Finding the biaxial strain in the (0001) plane that gives TiCdAsP (R3m) a chosen minimum direct gap

Our goal: tune the biaxial strain in the (0001) plane until the minimum direct gap of TiCdAsP (R3m) comes to 1.15 eV, to within 0.02 eV. Each run is an r2SCAN calculation done in VASP. The crystal structures were relaxed beforehand with PBEsol, and these calculations start from those structures. The settings we can run are -2, -1, 0, +1 and +2 %, and those are the only ones available to us.

At 0 %, our first calculation comes out at 1.38 eV. The value is above the target, and one point doesn't show us the direction. A second run at +1 % gives 1.27 eV. The linear estimate from the last two runs is about +2.1 %. We take +2 %, the nearest setting we have, which gives 1.15 eV. This result is close enough to the target of 1.15 eV, which ends the search.